### The pressure at which GeO2 (Pa-3) reaches a desired minimum direct gap

To find where the minimum direct gap of GeO2 (Pa-3) comes to 3.78 eV, within 0.03 eV, we vary the pressure and calculate each setting with PBE0@PBE in GPAW. The structures come from an earlier relaxation with PBEsol. Only the settings 0, 3, 6 and 12 GPa are available for calculation.

At 0 GPa, the calculation returns 3.44 eV.
The search starts at an extreme setting, and the value there is too low. That leaves only one direction to go. Setting 3 GPa comes next and yields 3.63 eV.
Fitting a straight line to the last two runs, we expect the target at about 5.4 GPa. The run at 6 GPa, the nearest setting, returns 3.80 eV.
That is within the tolerance, so the search stops here.